Which pressure brings the lattice parameter c of CoRuSi4 (R-3m) to 20.193 Å, within 0.010 Å? Calculations with PBEsol, carried out in GPAW 26.7.0, settle this. Runs are possible at 0, 2, 4 and 8 GPa and at no other setting.

The first run, at 8 GPa, gives 20.071 Å. The value so far is too low. It is known that pressure usually shortens the lattice parameters. The next setting is therefore 4 GPa, on the side this points to. It gives 20.197 Å. The target is reached at 4 GPa, where the value is 20.197 Å. This took two runs. An interpolation between the runs places the exact value of 20.193 Å near 4.13 GPa.